The aim is to find the biaxial strain in the (110) plane that brings the band gap of CaO (rock salt) to 4.082 eV, within 0.009 eV. Each run is an r2SCAN calculation in the unnamed plane-wave code. For reference, the available settings are -3.6, -2.4, -1.2 and 0 %, and no others.

Starting at 0 %, the calculation gives 4.199 eV. A value above the target at the outermost setting leaves settings on one side only. The next, −2.4 %, yields 4.084 eV. The value is now close enough to 4.082 eV, and the search ends after two runs.